The question is at which biaxial strain in the (001) plane the density of Nb2CN (P4/mmm) reaches 8.310 g/cm³, within 0.010 g/cm³. We answer it with PET-OMAD-S calculations in UPET. The available runs are at -1, -0.5, 0, +0.5 and +1 % only.

At 0 % the result is 8.181 g/cm³.

The current value is too low, and stretching a crystal usually lowers its density. So the next run uses -0.5 %. The result is 8.245 g/cm³.

A linear estimate through the last two runs points to about -1.01 %. We run the nearest setting, -1 %, and obtain 8.306 g/cm³.

The result matches 8.310 g/cm³ within the tolerance, which ends the search after three runs.